### A target minimum direct gap among crystals that contain indium

Here the search runs over 12 crystals that contain indium. The aim is a minimum direct gap of 1.03 eV, within 0.02 eV, and each candidate is calculated separately with r2SCAN+D3(BJ) in VASP 6.6.1. Previous calculations provide the formation energy for all candidates. They are shown in the table that follows.

\begin{tabular}{lrr}
\hline
candidate & structure & formation energy (eV/atom) \\
\hline
In4Te2SeS & P3m1 & -0.5423 \\
In8Se5S3 & Cm & -0.6911 \\
In6TeSe2S3 & Cm & -0.6551 \\
In4Se3S & Cm & -0.6814 \\
InS & R3m & -0.7471 \\
In4Se3S & C2/m & -0.6811 \\
InSe & R3m & -0.6641 \\
InBi2SbTe6 & Pm & -0.2575 \\
InTe & P-6m2 & -0.4496 \\
In2TeSe & P-6m2 & -0.5371 \\
GaIn3Se3S & P3m1 & -0.6696 \\
InGeTe3 & R-3 & -0.2672 \\
\hline
\end{tabular}

Earlier results for crystals that contain indium show that those with a higher formation energy mostly have a smaller minimum direct gap. This guides the choice of the next candidate.

For In4Se3S (Cm), the first candidate, the calculation gives a minimum direct gap of 0.93 eV.

This is too low, so the next candidate should have a lower formation energy: InS, with a formation energy of −0.7471 eV/atom. It gives 1.26 eV.

A straight line through the last two points meets the target at a formation energy of about −0.7013 eV/atom. The nearest candidate left, In8Se5S3 with −0.6911 eV/atom, gives 1.03 eV.

The result meets the target of 1.03 eV within the tolerance, and this crystal is the one sought.